**Finding the share of Ru replaced by Cu that gives ScRu (CsCl type) a chosen density**

For ScRu (CsCl type), we look for the share of Ru replaced by Cu that gives a density of 5.168 g/cm³ (within 0.100 g/cm³). Calculations with PBE in GPAW 26.7.0 will tell us. The answer must come from the settings we can actually run. Those are 0, 33.3, 66.7 and 100 %, and only those.

Our starting point is 0 %. There the value is 7.338 g/cm³.

The first run sat at the edge of the available settings. Its result was too high, so every remaining candidate lies on one side. We try 66.7 % and get 5.906 g/cm³.

That step helped, but not enough. We take the next one in the same direction, to 100 %. It returns 5.202 g/cm³.

The result lies within the tolerance. The search is over after three runs.